Which of the silicon vacancies has the wanted defect formation energy?

We want to find, among 8 silicon vacancies, a crystal with a defect formation energy of 1.9 eV, allowing 0.2 eV either way. The defect formation energy is calculated one candidate after another with PBEsol in Quantum ESPRESSO.

The outward shift of the neighbours of every candidate is already known from earlier calculations, and the values are collected in the following table.

```json
[
  {"candidate": "LaRu2Si2", "crystal structure": "I4/mmm", "defect": "Si vacancy, cell of 24 atoms", "mean outward shift of neighbours (Å)": -0.06},
  {"candidate": "TaSi4C5", "crystal structure": "P3m1", "defect": "Si vacancy (site 1 of 4), cell of 39 atoms", "mean outward shift of neighbours (Å)": 0.25},
  {"candidate": "Ta5Si3", "crystal structure": "I4/mcm", "defect": "Si vacancy (10-fold site), cell of 31 atoms", "mean outward shift of neighbours (Å)": -0.02},
  {"candidate": "Si2GeSn", "crystal structure": "P-4m2", "defect": "Si vacancy, cell of 31 atoms", "mean outward shift of neighbours (Å)": -0.27},
  {"candidate": "Si5Ge", "crystal structure": "C2/m", "defect": "Si vacancy (site 3 of 5), cell of 23 atoms", "mean outward shift of neighbours (Å)": 0.18},
  {"candidate": "Ti5V3Si8", "crystal structure": "Cmmm", "defect": "Si vacancy (next to 4 Si, 6 Ti and 2 V), cell of 31 atoms", "mean outward shift of neighbours (Å)": -0.02},
  {"candidate": "Si3GeO8", "crystal structure": "Cmmm", "defect": "Si vacancy (site 2 of 2), cell of 23 atoms", "mean outward shift of neighbours (Å)": 0.10},
  {"candidate": "W2MoSi4Ge2", "crystal structure": "Fmm2", "defect": "Si vacancy (next to 2 Ge, 3 Mo, 3 Si and 2 W), cell of 26 atoms", "mean outward shift of neighbours (Å)": 0.00}
]
```

To guide the choice, we use what earlier results for silicon vacancies show, namely that a larger outward shift of the neighbours usually comes with a higher defect formation energy.

The search opens with the Si vacancy in W2MoSi4Ge2, whose defect formation energy is 2.7 eV.

We are above the target and therefore move to a smaller outward shift of the neighbours. For the Si vacancy in Ta5Si3, at -0.02 Å, we find 4.4 eV.

The step to the Si vacancy in Ta5Si3 went against the rule of thumb and away from the target. The outward shift of the neighbours alone does not settle the matter, so we go on. Since the result is too high, we choose the Si vacancy in LaRu2Si2, whose outward shift of the neighbours of -0.06 Å is smaller. The calculation gives 4.8 eV.

This time the rule of thumb fails: the Si vacancy in LaRu2Si2 lies further from the target than before, so the outward shift of the neighbours cannot be all that counts. The search continues. We are above the target and therefore move to a smaller outward shift of the neighbours. For the Si vacancy in Si2GeSn, at -0.27 Å, we find 1.8 eV.

This crystal is therefore the one we were looking for.